Zr2HfSe6 (R-3): matching a target electron affinity by varying the number of layers

We searched for the number of layers that gave Zr2HfSe6 (R-3) an electron affinity of 5.35 eV, within 0.01 eV. The calculations used LDA in GPAW 26.7.0. A prior relaxation with r2SCAN+D3(BJ) supplied the crystal structures. The answer had to come from runs at 1, 2, 3 and 4 layers. Those were the only settings allowed.

We started at 2 layers. The result was 5.40 eV. That was too high. One run did not show which way to go, so we tried 3 layers. It gave 5.43 eV.

We had gone the wrong way. We turned back and ran at 1 layer. It gave 5.34 eV. That fell within the tolerance. No further run was needed.